Goal for HgTe (zinc blende): find the pressure at which its volume per atom reaches 30.9 Å³, within 0.2 Å³. We calculate this with r2SCAN in VASP. The available settings are limited to 0, 2, 4, 6 and 8 GPa, and the answer must be sought among these.

Starting point 0 GPa, result 35.6 Å³. With the value too high and knowing that pressure lowers the volume per atom, we step over to 4 GPa. That run gives 32.8 Å³.

From a straight line through the two latest results, the target should be near 6.7 GPa. At 6 GPa, the closest option, the result is 31.8 Å³. The linear estimate says about 7.8 GPa. We ran the nearest available setting, 8 GPa, and got 30.9 Å³. 8 GPa does it, with 30.9 Å³. That is four runs in total.